### Identifying a crystal with the target minimum direct gap among crystals that contain sulfur

The aim is to find, among 10 crystals that contain sulfur, a crystal whose minimum direct gap is within 0.090 eV of 1.386 eV. Each candidate is calculated in turn with r2SCAN+rVV10 in VASP 6.6.1. The calculations use structures previously relaxed with r2SCAN. The table gives the known mean atomic mass of each candidate.

```
candidate             mean atomic mass (u)
BaAg2S2 (I4/mmm)                     83.44
LiGaSeS (I2_12_12_1)                 46.92
Cd2HgTe2S (Imm2)                    118.78
Zr2SbAs3S12 (Pm)                     50.76
LiNbS3 (R3c)                         39.21
Ba5SeS4 (C2/m)                       89.39
BaCu2S2 (I4/mmm)                     65.71
BaAu2S2 (I4/mmm)                    119.08
Sn2SeS3 (R-3m)                       68.76
AlGaS3 (Cc)                          38.58
```

Previous results for crystals that contain sulfur link a higher mean atomic mass mostly to a smaller minimum direct gap, and the choice is based on this.

1. First, Sn2SeS3 is calculated, giving 1.043 eV.
2. A lower mean atomic mass should raise the result, so Zr2SbAs3S12 (50.76 u) is calculated next, giving 1.374 eV.

This result is within tolerance of the target, so this is the crystal sought.